Tuning the maximum zone-centre phonon frequency without LO shift of TiH2 (I4/mmm) by biaxial strain in the (110) plane

The question is at what biaxial strain in the (110) plane the maximum zone-centre phonon frequency without LO shift of TiH2 (I4/mmm) reaches 1319.9 cm⁻¹, to within 1.0 cm⁻¹. It is answered by calculations with revPBE in SIESTA. Only -1, -0.5, 0, +0.5 and +1 % are on offer as run settings.

The first run, at 0 %, gives 1311.6 cm⁻¹.

The result falls short of the target, but one run alone says nothing about the direction, so −1 % is tried next and gives 1323.3 cm⁻¹.

The last two runs, joined by a straight line, point to roughly −0.71 %. Running at −0.5 %, the nearest available, gives 1317.7 cm⁻¹.

Neither −1 % nor −0.5 % is close enough, although 1319.9 cm⁻¹ lies between their results and no setting exists in between. The nearer of the two is −0.5 %, at 1317.7 cm⁻¹. A linear estimate gives roughly −0.70 % for the target.